The question here is at which number of layers the electron affinity of SnO (Pmn2_1) reaches 3.42 eV, to within 0.03 eV. We answer it with revTPSS calculations in VASP. For the structures, we used geometries relaxed with PBE+D3(BJ). The set of possible runs is fixed: 1, 2, 3 and 4 layers.

The first run, at 2 layers, gives 3.24 eV.

Too low, then, and with one run there is no telling which direction helps. A run at 4 layers follows and yields 3.50 eV.

The target lies between the results at 2 layers and 4 layers, so the next run is at 3 layers, in between. It gives 3.43 eV.

This meets the target of 3.42 eV within the tolerance, so no further runs are needed.

Summary of runs, earliest first:

```
layers  electron affinity (eV)
2                         3.24
4                         3.50
3                         3.43
```